### Finding the pressure that gives Al3Cu3Ir2 (P-6m2) the wanted density

We want to find the pressure at which Al3Cu3Ir2 (P-6m2) has a density of 9.542 g/cm³, within 0.020 g/cm³. The runs are done with MACE-MPA-0 in MACE 0.3.16. Keep in mind that calculations are available only at 0, 2, 4, 6 and 8 GPa, so the answer has to be one of these settings.

Starting at 0 GPa, we find 9.213 g/cm³.
So far the result is too low. Recall that pressure raises the density. Following that, we try 2 GPa next and obtain 9.330 g/cm³.
Drawing a straight line through the last two results, we expect the target at about 5.6 GPa. The nearest setting we can use is 6 GPa, and it gives 9.547 g/cm³.
This meets the target of 9.542 g/cm³ within the tolerance, so no further runs are needed.